Which of 13 crystals that contain yttrium has a density of 3.46 g/cm³, within 0.20 g/cm³? The density is calculated with LDA in VASP 6.6.1, one candidate at a time.

Candidates, with their mean atomic mass as already known:

| candidate | structure | mean atomic mass (u) |
|---|---|---|
| YAlGaN3 | Cm | 38 |
| DyY | WC type | 126 |
| YNiPt4 | Cmmm | 155 |
| La2LuYO6 | Pm | 64 |
| Y2ScNb | Pmm2 | 79 |
| Y3AlN4 | R-3m | 44 |
| YAl2Si2 | P-3m1 | 40 |
| YScSi2O7 | C2 | 27 |
| Cs2YAgF6 | Fm-3m | 58 |
| Y3Ga3In2 | P-6m2 | 88 |
| YMg4In | F-43m | 50 |
| YAg2 | cubic Laves | 102 |
| YScO3 | P3m1 | 36 |

The search is guided by earlier results for crystals that contain yttrium, in which a higher mean atomic mass mostly came with a higher density.

For DyY, the first candidate, the density is 7.24 g/cm³. Above target, so the next candidate is Y3Ga3In2, with a lower mean atomic mass of 88 u. It gives 6.36 g/cm³. The result exceeds the target. Next comes YMg4In, whose mean atomic mass is lower at 50 u. Result: 3.58 g/cm³. The crystal meets the criterion, so no further candidate is needed. Total: three runs.